# Searching crystals that contain indium for a target elastic constant C12

This exercise looks for an elastic constant C12 of 81.2 GPa, within 5.0 GPa, among 11 crystals that contain indium. Candidates are run one after the other with vdW-DF-C09 in SIESTA 5.4.2. The table below lists the volume per atom of each candidate from earlier calculations.

| candidate | structure | volume per atom (Å³) |
|---|---|---|
| In2PN | P-4m2 | 20.6 |
| InAg | CsCl type | 20.4 |
| Ga2InSbAs2 | P3m1 | 27.3 |
| SrInSn | P6_3/mmc | 30.6 |
| InP | wurtzite | 26.0 |
| ScAlIn2O6 | R3 | 11.5 |
| In2O3 | P-3m1 | 12.5 |
| In2SbN | P-4m2 | 24.3 |
| In4CuAg | I422 | 20.8 |
| InCu2Ag | F-43m | 15.2 |
| In2Te5 | I4/m | 33.6 |

For crystals that contain indium, earlier results link a larger volume per atom to a lower elastic constant C12 in most cases. The choice of candidates follows this rule. For Ga2InSbAs2, the first candidate, the calculation gives 32.7 GPa. Since the value is below the target, the next choice is In4CuAg, whose volume per atom is smaller at 20.8 Å³. The result is 49.9 GPa. This is too low, so the next candidate has a smaller volume per atom: InCu2Ag, with 15.2 Å³. It gives 130.3 GPa. The last two results, joined by a straight line, point to a volume per atom near 18.6 Å³. Running InAg, whose volume per atom of 20.4 Å³ is the nearest among those left, gives 79.4 GPa. With this result the target of 81.2 GPa is met, and the search among the crystals is complete.